# Locating a wanted effective electron mass among crystals that contain tantalum

Calculations with PBEsol in CP2K 2026.2 search 12 crystals that contain tantalum for an effective electron mass of 0.81 mₑ, within 0.08 mₑ, one candidate at a time. The structures we use had previously been relaxed with a different method, PBE.

The table below collects the band gap of every candidate, taken from earlier calculations.

| candidate | band gap (eV) |
|---|---|
| Ba2TaAlO6 (P4/mmm) | 0.9 |
| YTaNbAlO8 (P2) | 3.4 |
| Y2TaNbO8 (P-4m2) | 1.8 |
| TaAl3O7 (Cmmm) | 1.3 |
| Sr2TaAlO6 (P4/mmm) | 1.1 |
| Sc3TaO7 (C222_1) | 3.4 |
| KLiTaNbO6 (R3) | 2.6 |
| LaYTa2O8 (P2) | 3.9 |
| TaNbAl2O8 (P2) | 3.3 |
| Ta3SbO10 (Pm) | 0.8 |
| LaLuTa2O8 (P2) | 4.0 |
| Ca2TaAlO6 (P4/mmm) | 1.7 |

The choice follows a trend from earlier results for crystals that contain tantalum: those with a larger band gap mostly have a larger effective electron mass.

For the first candidate, Sc3TaO7, the calculation gives 1.52 mₑ.

Too high, so we pick a crystal with a smaller band gap. The choice is KLiTaNbO6, at 2.6 eV, which gives 0.85 mₑ.

This matches the target of 0.81 mₑ, and the search stops after two runs.